**Selection from crystals of two elements by lattice thermal conductivity at 300 K**

Calculations with PBEsol in VASP are performed on one candidate at a time to find which of 13 crystals of two elements has a lattice thermal conductivity at 300 K of 44 W/(m K), within 2 W/(m K). Earlier calculations provide the transverse speed of sound for each candidate, as summarized below.

```json
[
  {"candidate": "HfO2", "structure": "P2_1/c", "transverse speed of sound (km/s)": 3.186},
  {"candidate": "Si9Pb", "structure": "Imm2", "transverse speed of sound (km/s)": 3.723},
  {"candidate": "OsSe2", "structure": "Pnnm", "transverse speed of sound (km/s)": 3.050},
  {"candidate": "InP", "structure": "wurtzite", "transverse speed of sound (km/s)": 2.588},
  {"candidate": "CdF2", "structure": "fluorite", "transverse speed of sound (km/s)": 2.233},
  {"candidate": "OsP2", "structure": "Pnnm", "transverse speed of sound (km/s)": 4.149},
  {"candidate": "MgS", "structure": "zinc blende", "transverse speed of sound (km/s)": 2.971},
  {"candidate": "SiGe2", "structure": "I4_1/amd", "transverse speed of sound (km/s)": 3.526},
  {"candidate": "MgTe2", "structure": "Pa-3", "transverse speed of sound (km/s)": 2.080},
  {"candidate": "FeSe2", "structure": "Pnnm", "transverse speed of sound (km/s)": 3.720},
  {"candidate": "SnO2", "structure": "I4_1/amd", "transverse speed of sound (km/s)": 2.875},
  {"candidate": "BaS3", "structure": "P-42_1m", "transverse speed of sound (km/s)": 2.516},
  {"candidate": "AlN", "structure": "R3m", "transverse speed of sound (km/s)": 6.080}
]
```

The choice of candidates was guided by earlier results for crystals of two elements, according to which those with a higher transverse speed of sound mostly show a higher lattice thermal conductivity at 300 K. Calculation of HfO2 as the first candidate yields 13 W/(m K). This result is too low, so a crystal with a higher transverse speed of sound is taken next: Si9Pb, with a transverse speed of sound of 3.723 km/s. It gives 25 W/(m K). A straight-line estimate through the latest two results gives a transverse speed of sound of about 4.573 km/s. Of the candidates not yet calculated, OsP2 lies nearest, at 4.149 km/s, and yields 44 W/(m K). The target of 44 W/(m K) is reached within the tolerance, and the search was completed after three runs with this crystal.